### Searching crystals that contain aluminium for a target minimum direct gap

This record follows a search through 12 crystals that contain aluminium for a minimum direct gap of 1.08 eV, within 0.10 eV. Each candidate is calculated in turn with LDA, using VASP 6.6.1. The following table lists the known mean atomic mass of each candidate.

```
candidate	structure	mean atomic mass (u)
AlIn2As2P	Cm	72.9
Al5InN6	R3	27.8
GaAlN2	P-4m2	31.2
ScAlN2	R3m	25.0
ScZnAlO4	R3m	28.8
Al2GaInO6	R3	33.5
AlIn3O6	R-3	46.7
AlGa4InN6	Cm	42.1
Al2GaInSe6	Cm	71.2
ScAlGaN3	Imm2	30.6
AlIn2As3	P3m1	80.2
YAlO3	R32	32.8
```

Earlier results for crystals that contain aluminium show that those with a higher mean atomic mass mostly have a smaller minimum direct gap. This guides the choice of the next candidate. The search begins with Al2GaInO6, and the result is 3.30 eV. Since the result exceeds the target, the next choice is Al2GaInSe6, whose mean atomic mass of 71.2 u is higher. It yields 1.25 eV. The last two results, joined by a straight line, suggest a mean atomic mass of about 74.3 u. Among those left, AlIn2As2P (72.9 u) is closest. The result is 0.66 eV. No candidate was found. Going by the results collected and the rule used to choose candidates, a crystal that meets the target would have a mean atomic mass between 71.2 u and 72.9 u. None of the candidates still untried falls there. The best result, 1.25 eV, belongs to Al2GaInSe6.